**What pressure brings the band gap of TiSiC2 (P6_3mc) to a target value**

Using HSEsol in VASP 6.6.1, I searched for the pressure at which TiSiC2 (P6_3mc) has a band gap of 1.614 eV, within 0.006 eV. The crystal structures had been relaxed with PBE before these calculations. Keep in mind that calculations could only be done for 0, 4, 8 and 12 GPa.

The first run, at 0 GPa, gives 1.625 eV. With the first run at the end of the range already too high, the search could only move one way. Running 8 GPa gave 1.564 eV. The runs at 0 GPa and 8 GPa fall on either side of the target. Going to 4 GPa, between the two, gives 1.595 eV. Neither 0 GPa nor 4 GPa gets within tolerance, although 1.614 eV lies between their results and no setting sits between them. Best of the two is 0 GPa with 1.625 eV. Linear interpolation suggests the target corresponds to about 1.5 GPa.